Among 13 crystals of four elements, I looked for one with a formation energy of −0.90 eV/atom, within 0.10 eV/atom, calculating the formation energy with PBE in VASP for one candidate at a time. Earlier calculations provide the mean nearest-neighbour distance for all of the candidates, which I list here.

\begin{tabular}{lrr}
\hline
candidate & structure & mean nearest-neighbour distance (Å) \\
\hline
CoIr2RuSi8 & P2/m & 2.369 \\
SnPb4SeS4 & R3m & 2.992 \\
Na2Al2SiGe & P4mm & 2.776 \\
Zr2Nb4C3N3 & P3m1 & 2.231 \\
AlGaCdS4 & I-4 & 2.322 \\
Ni6Pt2Si7Ge & Pm & 2.328 \\
LuYAl2O6 & I-42m & 1.967 \\
Li8GePbO8 & Amm2 & 1.909 \\
HfSiGe2O8 & C2 & 1.720 \\
TiTaNb2O8 & Pm & 1.992 \\
Al3Ga4As4N3 & R3m & 2.139 \\
Zn2AuPtGe2 & R-3m & 2.624 \\
ZnCd2HgS4 & P3m1 & 2.494 \\
\hline
\end{tabular}

In earlier results for crystals of four elements, the mean nearest-neighbour distances and formation energies mostly rise together, a larger mean nearest-neighbour distance going with a higher formation energy. I used this when choosing among the candidates.

Starting with Na2Al2SiGe, I obtained a formation energy of −0.15 eV/atom.

That is too high, so I took a crystal with a smaller mean nearest-neighbour distance next: ZnCd2HgS4, with a mean nearest-neighbour distance of 2.494 Å. It gave −0.52 eV/atom.

The last two results, taken on a straight line, point to a mean nearest-neighbour distance of about 2.204 Å. With 2.231 Å, Zr2Nb4C3N3 comes nearest of the remaining candidates, and its result was −0.98 eV/atom.

This is the crystal sought. The search took three runs in total.